Target change in volume per atom of K2AgSbBr6 (Fm-3m): scan over pressure

Calculations with r2SCAN in VASP were run for K2AgSbBr6 (Fm-3m) to find the pressure giving a change in volume per atom of −8.788 %, within 0.400 %. Runs could be carried out only at 1, 2, 3 and 4 GPa.

Starting at 4 GPa, the calculation returned −10.818 %. The first result, obtained at the end of the available range, was too low. Only one direction was left to search, and 3 GPa was tried next. It gave −8.710 %. The value fell within the tolerance around the target of −8.788 %, which ended the search. From interpolation between the runs, the setting for exactly −8.788 % was estimated at about 3.04 GPa.